Using PBEsol in VASP, the density of 11 crystals that contain niobium is calculated one candidate at a time until one lies within 0.30 g/cm³ of 7.41 g/cm³.

Each candidate's mean atomic mass is known beforehand and is given here.

```
candidate   structure  mean atomic mass (u)
Zr3Nb3SnSb         R3                    99
TiNbH4           R-3m                    24
Ta3Nb2VN6        P31m                    72
KNb4O5F        P4/mmm                    46
NbTe4          P4/mcc                   121
Nb2AsP             P1                    73
TaNbS5           Amm2                    62
Nb2WMoSi8        Cmm2                    58
ScNbGa2          Pmm2                    69
Ta5Nb           P-3m1                   166
NbW            P2_1/m                   138
```

For crystals that contain niobium, earlier results indicate that the density is mostly higher where the mean atomic mass is higher. The choice of candidates follows this.

1. The search begins with TaNbS5. Its density is 4.32 g/cm³.
2. This lies below the target. With its higher mean atomic mass of 99 u, Zr3Nb3SnSb is calculated next and gives 8.36 g/cm³.
3. A straight line through the last two results puts the target at a mean atomic mass of about 90 u. Of the remaining candidates, Nb2AsP comes nearest (73 u) and gives 7.41 g/cm³.

This result lies within the tolerance, so this crystal is the one looked for.